Target: a maximum zone-centre phonon frequency without LO shift of 560.10 cm⁻¹, within 20.00 cm⁻¹. Candidates: 12 crystals of space group P4/mmm. I calculate them one by one with PBEsol, in the unnamed code.

Earlier calculations give the mean nearest-neighbour distance of each candidate:

| candidate | mean nearest-neighbour distance (Å) |
|---|---|
| TaNbRu2 | 2.697 |
| Ti2MnPbO6 | 2.069 |
| NiCu2Ag | 2.584 |
| Al3Cu2Ru | 2.554 |
| Ta2NbVC4 | 2.191 |
| ZnFeO2 | 2.109 |
| ZrVN2 | 2.180 |
| Al2CuPt | 2.619 |
| ZrZn4As2N2 | 2.197 |
| Co2NiSn | 2.590 |
| Zn3GeO4 | 2.103 |
| Cu2ClF | 2.226 |

For crystals of space group P4/mmm, I know from earlier results that the maximum zone-centre phonon frequency without LO shift is mostly lower when the mean nearest-neighbour distance is larger. I pick candidates accordingly.

The first calculation, for Al2CuPt, gives 320.70 cm⁻¹. Below target. The next choice is Cu2ClF, with a smaller mean nearest-neighbour distance of 2.226 Å, giving 330.10 cm⁻¹. That is below the target. Next is Ti2MnPbO6, with a smaller mean nearest-neighbour distance of 2.069 Å. Result: 811.84 cm⁻¹. A linear estimate gives a mean nearest-neighbour distance of about 2.151 Å. Among the remaining candidates, ZrVN2 is closest with 2.180 Å. It gives 584.85 cm⁻¹. The last two results, joined by a straight line, point to a mean nearest-neighbour distance of about 2.192 Å. I pick Ta2NbVC4, at 2.191 Å, and get 656.95 cm⁻¹. The result for Ta2NbVC4 moved away from the target, against the rule of thumb. So the mean nearest-neighbour distance is not all that counts. I continue. With the result above the target, the search moved to ZrZn4As2N2, whose mean nearest-neighbour distance is larger at 2.197 Å, and obtained 549.37 cm⁻¹. This is the crystal I was looking for.